Objective: identify which of 12 crystals of two elements has a density of 1.58 g/cm³, within 0.30 g/cm³. The density is calculated for one candidate at a time with MACE-MPA-0 in MACE 0.3.16.

The following table gives the mean atomic mass of every candidate, which is available in advance.

| candidate | structure | mean atomic mass (u) |
|---|---|---|
| MnCu3 | Cu3Au type | 61 |
| Mn3Si | Pm-3n | 48 |
| GeC | zinc blende | 42 |
| Si7Sn | P3m1 | 39 |
| SrCl2 | fluorite | 53 |
| Nb2Hg | P6_3/mmc | 129 |
| Pt2Si | antifluorite | 139 |
| Sn4P3 | R-3m | 81 |
| CaMg | R-3m | 32 |
| Ag3Sn | Imm2 | 111 |
| ZrNi | CsCl type | 75 |
| Si7Ge | R3 | 34 |

Earlier results for crystals of two elements show that those with a higher mean atomic mass mostly have a higher density. This guides the choice of candidates.

1. The first candidate is Pt2Si. Its density is 14.83 g/cm³.
2. To lower the result, CaMg is chosen, whose mean atomic mass is lower (32 u). Its value is 1.63 g/cm³.

This crystal meets the criterion, which concludes the search.